The question here is which strain along [010] under uniaxial stress sets the uniaxial stress of Fe2CoNi4Pd (C2/m) to 1.3 GPa, within 0.1 GPa, and we answer it with EAM calculations in LAMMPS. Only the settings -1.5, -0.75, +0.75 and +1.5 % are open to calculation.

Our first run uses -0.75 % and returns -0.6 GPa. The value so far is too low. Since more stretching needs more tensile stress, the next run moves to +1.5 %, which gives 1.3 GPa. The value falls within the tolerance, and the search concludes here.